Problem: which of the 11 crystals of space group Pmm2 has a band gap of 1.172 eV, to within 0.100 eV? The band gap is calculated with HSEsol in VASP, one candidate at a time. Before these calculations, the structures were relaxed with PBE.

The candidates are listed below with their mean atomic mass, which is known beforehand.

```json
[
  {"candidate": "ZrWS2", "mean atomic mass (u)": 84.80},
  {"candidate": "GaInAsP", "mean atomic mass (u)": 72.61},
  {"candidate": "TiGe2SnO6", "mean atomic mass (u)": 40.78},
  {"candidate": "Hf3Si2Ge2SnO16", "mean atomic mass (u)": 46.32},
  {"candidate": "Ta2S5", "mean atomic mass (u)": 74.60},
  {"candidate": "MgHgTeSe", "mean atomic mass (u)": 107.87},
  {"candidate": "AlInAsP", "mean atomic mass (u)": 61.92},
  {"candidate": "CsBiTeSe", "mean atomic mass (u)": 137.12},
  {"candidate": "TaVS5", "mean atomic mass (u)": 56.03},
  {"candidate": "TaVO5", "mean atomic mass (u)": 44.56},
  {"candidate": "Ba3ZrTi2O9", "mean atomic mass (u)": 49.53}
]
```

Among crystals of space group Pmm2, a higher mean atomic mass has mostly gone with a smaller band gap in earlier results, and we use this to choose.

Starting with GaInAsP, the calculated band gap is 0.766 eV. Too low. We therefore take TaVS5, whose mean atomic mass is lower (56.03 u), and obtain 1.207 eV. That is close enough to the target, so this crystal is the answer.